Finding a crystal of a chosen band gap among crystals of space group P3m1

Target: a band gap of 4.38 eV, within 0.20 eV, among 9 crystals of space group P3m1. Each candidate is calculated in turn with LDA in GPAW. Structures were relaxed beforehand with r2SCAN, not with the method used here.

Known in advance for all candidates is the mean atomic mass, given in the following table.

\begin{tabular}{lr}
\hline
candidate & mean atomic mass (u) \\
\hline
InB5Sb4P2 & 60 \\
Zn3Pb3Te5S & 124 \\
Si3CO8 & 19 \\
KMgBiH6 & 31 \\
CoNiIrSi6 & 53 \\
HfWN2 & 98 \\
HfTiPC & 67 \\
ZrSi3O8 & 25 \\
YAlP2 & 44 \\
\hline
\end{tabular}

The choice was guided by earlier results for crystals of space group P3m1: where the mean atomic mass is higher, the band gap is mostly smaller.

The first candidate is Zn3Pb3Te5S, with a band gap of 0.65 eV.

Below target, so the next candidate has a lower mean atomic mass: InB5Sb4P2 at 60 u, giving 0.00 eV.

The result for InB5Sb4P2 moved away from the target, against the rule of thumb. So the mean atomic mass is not all that counts. The search continues. To bring the result up, Si3CO8 is calculated next, with a lower mean atomic mass of 19 u. It gives 5.11 eV.

A straight line through the last two points meets the target at a mean atomic mass of about 25 u. ZrSi3O8 is taken as nearest, at 25 u, and gives 4.41 eV.

The crystal sought has been found.